Here we search 12 crystals that contain scandium for a longitudinal speed of sound of 4.64 km/s within 0.20 km/s. We run PET-OMAD-S calculations in UPET, one candidate after the other. The table below lists the volume per atom of each candidate, taken from earlier calculations.

\begin{tabular}{lrr}
\hline
candidate & structure & volume per atom (Å³) \\
\hline
ScIr & CsCl type & 16.21 \\
Y3Sc2InN6 & P3m1 & 12.93 \\
Sc2ZrB6 & R-3m & 9.90 \\
YSc2Al3N6 & P3m1 & 10.21 \\
Sc4InN5 & I4/m & 11.42 \\
NaScO2 & R-3m & 11.61 \\
Sc4AlN5 & C2/m & 10.60 \\
ScAl2BiN4 & R-3m & 10.90 \\
RbScSe2 & R-3m & 26.64 \\
Sc3Al2GaN6 & R3 & 12.42 \\
LaSc4InN6 & C2/m & 12.55 \\
Sc4Ag3Rh & Im-3m & 18.38 \\
\hline
\end{tabular}

Earlier results for crystals that contain scandium show that those with a larger volume per atom mostly have a lower longitudinal speed of sound. We use this to guide the choice.

We begin with LaSc4InN6, which gives 6.95 km/s. Since we are above the target, we move to a larger volume per atom. The candidate is Sc4Ag3Rh (18.38 Å³), and it gives 4.68 km/s. That is within the tolerance, so this crystal is the one we wanted.